## Selection of a crystal with a chosen reflectance at 589 nm from crystals that contain selenium

Candidates from a set of 15 crystals that contain selenium are calculated in turn, with HSE06 in VASP, until one has a reflectance at 589 nm within 1.0 % of 19.9 %.

For each candidate, the band gap is already available from previous calculations.

```json
[
  {"candidate": "Mg3ZnSe2S2 (Cmm2)", "band gap (eV)": 3.5},
  {"candidate": "MgSn2SeS2 (I4/mmm)", "band gap (eV)": 0.8},
  {"candidate": "AlAgSe2 (I-42d)", "band gap (eV)": 2.3},
  {"candidate": "MgGe2SeS2 (I4/mmm)", "band gap (eV)": 0.9},
  {"candidate": "Ga2TeSeS (Cc)", "band gap (eV)": 2.8},
  {"candidate": "Mg5HgSe2S4 (P3m1)", "band gap (eV)": 2.2},
  {"candidate": "Mg3ZnSe2S2 (Pm)", "band gap (eV)": 3.4},
  {"candidate": "Mg4SeO3 (Pm-3m)", "band gap (eV)": 4.7},
  {"candidate": "AlGaAu2Se4 (I-4)", "band gap (eV)": 0.8},
  {"candidate": "AlCuSe2 (P6_3/mmc)", "band gap (eV)": 1.9},
  {"candidate": "AlGaCu2Se4 (I-4)", "band gap (eV)": 1.8},
  {"candidate": "MgPb2SeS2 (I4/mmm)", "band gap (eV)": 1.6},
  {"candidate": "MgSe (rock salt)", "band gap (eV)": 2.7},
  {"candidate": "Mg3ZnSe4 (P-43m)", "band gap (eV)": 3.2},
  {"candidate": "Al2TeSeS (Cc)", "band gap (eV)": 3.5}
]
```

Among crystals that contain selenium, a larger band gap has mostly gone with a lower reflectance at 589 nm in earlier results. The choice of candidates follows this. The search starts with Mg3ZnSe4, which gives 14.5 %. To raise the value, a candidate with a smaller band gap is taken: Ga2TeSeS, at 2.8 eV. The result is 19.8 %. This is the crystal sought. The search ends after two runs.